Finding the biaxial strain in the (110) plane at which GaAs (zinc blende) reaches the wanted mean nearest-neighbour distance

This report tracks a search for the biaxial strain in the (110) plane that brings the mean nearest-neighbour distance of GaAs (zinc blende) to 2.5094 Å within 0.0010 Å, using GFN1-xTB in tblite. At present, runs can be done only at -1, 0, +1 and +2 %.

Run 1 at 0 % gives 2.5011 Å.

The value so far is too low. Since stretching a crystal usually moves its atoms apart, the next run used +2 %, which gave 2.5095 Å.

The result meets the target of 2.5094 Å within tolerance, and the search is complete.